This memo describes a search for the thickness of a film with (11-20) faces at which BaSi2 (P6/mmm) has a work function of 3.247 eV, within 0.008 eV. Each run is a calculation with PBEsol in VASP. Only the settings 4.1, 6.1, 8.2 and 10.2 Å can be used for the calculations.

Starting at 8.2 Å, the calculation gives 3.195 eV. That is below the target, but one point does not tell which way to go. A run at 10.2 Å gives 3.130 eV. That step was in the wrong direction. We turn around and run at 6.1 Å, which gives 3.245 eV. With this result inside the tolerance, the search for 3.247 eV is complete after three runs.